Among 9 films with (100) faces that contain fluorine, which one has an electron affinity of 1.52 eV, within 0.06 eV? r2SCAN calculations in VASP 6.6.1 are run for one candidate at a time. Before these calculations, all structures had been relaxed with PBEsol.

From earlier calculations, the candidates have the following values of band gap.

```
candidate	crystal structure	film	band gap (eV)
CsHF2(100)	I4/mcm	6.1 Å	7.3
BaCdAsF(100)	P4/nmm	13.1 Å	1.3
Sr2Zn2BiAsF2(100)	–	8 Å, Bi at the surface	0.3
SrZnAsF(100)	–	8 Å, As at the surface	1.5
Sr2Zn2SbAsF2(100)	–	8 Å, Sb at the surface	0.7
SrZnNF(100)	P4/nmm	5.5 Å	1.0
BaIF(100)	P4/nmm	11.5 Å	4.3
NaMgF3(100)	Pnma	5.5 Å	6.7
Sr2Zn2AsPF2(100)	–	8 Å, P at the surface	1.6
```

For films with (100) faces that contain fluorine, earlier results indicate that the electron affinity is mostly smaller where the band gap is larger. The search uses this to decide which candidate to try. First candidate: CsHF2(100), with 0.71 eV. The result is below the target. NaMgF3(100) has a smaller band gap (6.7 eV) and is tried next. It gives 1.50 eV. This is the crystal searched for. The search ends.